**Finding the pressure at which ZrHfSnO6 (P3m1) reaches a target mean nearest-neighbour distance**

Calculations with PBE in Quantum ESPRESSO are used to find the pressure at which the mean nearest-neighbour distance of ZrHfSnO6 (P3m1) equals 2.162 Å to within 0.002 Å. Only the settings 0, 5, 10 and 15 GPa were available for the runs.

Starting at 0 GPa, the calculation gives 2.201 Å. It is known that pressure usually brings the atoms closer together. With the present value too high, the next run therefore uses 5 GPa, which yields 2.187 Å. Drawing a straight line through the last two results puts the target at about 13.9 GPa, so the next run is at 15 GPa, the nearest setting available. It gives 2.161 Å. This is within the tolerance, so the search ends here.